Which of 13 crystals of space group Pmn2_1 that contain germanium has a density of states near the Fermi level of 0.483 states/eV per atom, within 0.020 states/eV per atom? Density of states near the Fermi level is calculated one candidate at a time with PBEsol in VASP.

Volume per atom for each candidate, from earlier calculations:

```json
[
  {"candidate": "PtIrSiGe", "volume per atom (Å³)": 15.08},
  {"candidate": "NiIrGe2", "volume per atom (Å³)": 14.43},
  {"candidate": "Ru2SiGe", "volume per atom (Å³)": 13.88},
  {"candidate": "PtIrGe2", "volume per atom (Å³)": 15.71},
  {"candidate": "NiIrSiGe", "volume per atom (Å³)": 13.79},
  {"candidate": "TiVNiGe", "volume per atom (Å³)": 13.36},
  {"candidate": "PdIrSiGe", "volume per atom (Å³)": 14.92},
  {"candidate": "InPd2Ge", "volume per atom (Å³)": 17.17},
  {"candidate": "ZrNiSiGe", "volume per atom (Å³)": 14.86},
  {"candidate": "IrRuGe2", "volume per atom (Å³)": 14.72},
  {"candidate": "CoPdGe2", "volume per atom (Å³)": 14.26},
  {"candidate": "HfNiSiGe", "volume per atom (Å³)": 14.65},
  {"candidate": "VNiSiGe", "volume per atom (Å³)": 12.64}
]
```

Among crystals of space group Pmn2_1 that contain germanium, a larger volume per atom has mostly gone with a lower density of states near the Fermi level in earlier results. The choice follows this.

Start with PtIrSiGe. Its density of states near the Fermi level is 0.142 states/eV per atom. The result is too low, so NiIrSiGe follows, its volume per atom smaller at 13.79 Å³. Result 0.181 states/eV per atom. That is too low, so the next candidate has a smaller volume per atom: VNiSiGe, with 12.64 Å³. It gives 0.490 states/eV per atom. This crystal meets the target of 0.483 states/eV per atom within tolerance. Search ends.